This section determines the biaxial strain in the (010) plane at which the mean nearest-neighbour distance of MgGeO3 (Cmcm) equals 1.940 Å to within 0.002 Å, using SCAN calculations in VASP 6.6.1. The available runs are restricted to -2, -1, 0, +1 and +2 %, and no intermediate settings can be computed.

A first calculation at 0 % gives 1.933 Å. The current value is too low. It is known that stretching a crystal usually moves its atoms apart. The search therefore moves to +1 %, which yields 1.940 Å. The target, 1.940 Å, is thus reached within the tolerance after two runs.